## Setting the density of V2ZnO6 (C2) by means of pressure

The task is to find the pressure at which the density of V2ZnO6 (C2) reaches 4.806 g/cm³, within 0.060 g/cm³. Calculations with PBEsol in GPAW 26.7.0 answer this. Calculations are available only at 0, 5, 10, 15 and 20 GPa.

The search starts at 0 GPa. The result is 3.674 g/cm³. A result that is too low calls for a change of setting. The change is chosen because pressure raises the density. 10 GPa is taken next. It yields 4.837 g/cm³.

This is within the tolerance. The search ends here. An exact value of 4.806 g/cm³ corresponds to about 9.73 GPa, by interpolation between the runs.